This search determines the strain along [0001] under uniaxial stress that brings the transverse strain of PbClF (P6_3/mmc) to −0.09 % (tolerance 0.02 %). Each run is a PET-MAD-S 1.6 calculation in UPET. Runs are available only at -1, -0.5, +0.5 and +1 %.

The first run, at −1 %, gives 0.18 %.
The current value is too high, and a crystal that is stretched in one direction usually shrinks across it. This points to −0.5 % as the next setting. It gives 0.09 %.
From the last two runs, a straight line places the target at roughly +0.50 %, so the nearest available setting, +0.5 %, is run next and gives −0.09 %.
The search is complete after three runs, since this value is within the tolerance.

For reference, the runs are listed below in the order performed.

| strain (%) | transverse strain (%) |
|---|---|
| −1 | 0.18 |
| −0.5 | 0.09 |
| 0.5 | −0.09 |